## Finding the strain along [100] under uniaxial stress that gives MgZnCu (Imma) a chosen mean nearest-neighbour distance

Calculations in SevenNet with SevenNet-0 are used here. They should find the strain along [100] under uniaxial stress at which MgZnCu (Imma) reaches a mean nearest-neighbour distance of 2.657 Å, within 0.001 Å. The choice of settings is fixed. Calculations can be done at 0, +1, +2 and +3 %, and at no other values.

We start at 0 %. The result is 2.672 Å. Because the first run sat at the end of the range and came out too high, only one side can be searched. +1 % is tried next. It yields 2.664 Å.

The linear estimate from the last two runs is +1.9 %. Nearest to that is +2 %, which gives 2.657 Å. The result matches 2.657 Å within the tolerance. We stop here.